Search among single layers for a chosen effective hole mass

The question here is which of 10 single layers has an effective hole mass of 0.612 mₑ, within 0.050 mₑ. The effective hole mass was calculated with LDA in GPAW 26.7.0, for one candidate at a time. Before these calculations, the structures were relaxed with a different method, rev-vdW-DF2. The table below gives the band gap for each candidate, as obtained in earlier calculations.

```
candidate   band gap (eV)
BiIO                 1.42
ZnSnTe2              1.01
Sc2Ge2S5             0.99
GeSiO3               4.22
PbI2                 2.49
ScGe2SbSe5           0.73
ZnSnSeS              1.69
MoS2                 1.73
Sn4Te2SeS            0.58
Mo2SeS3              1.65
```

Among single layers, a larger band gap mostly goes with a larger effective hole mass, according to earlier results. This guides which candidate to try next.

We started with ZnSnSeS, which gives 1.940 mₑ. The value lies above the target. A crystal with a smaller band gap is therefore next: Sn4Te2SeS, whose band gap is 0.58 eV. It gives 0.338 mₑ. A linear estimate from the last two results places the target near a band gap of 0.77 eV. The closest remaining candidate is ScGe2SbSe5, at 0.73 eV, which gives 0.261 mₑ. For ScGe2SbSe5, the value moved away from the target instead of toward it. Clearly the band gap is not the only factor, but the search goes on. Since the result is too low, we moved to a larger band gap and calculated BiIO (1.42 eV), obtaining 0.477 mₑ. Since the result is too low, we moved to a larger band gap and calculated Mo2SeS3 (1.65 eV), obtaining 0.615 mₑ. This crystal satisfies the target of 0.612 mₑ, which ends the search.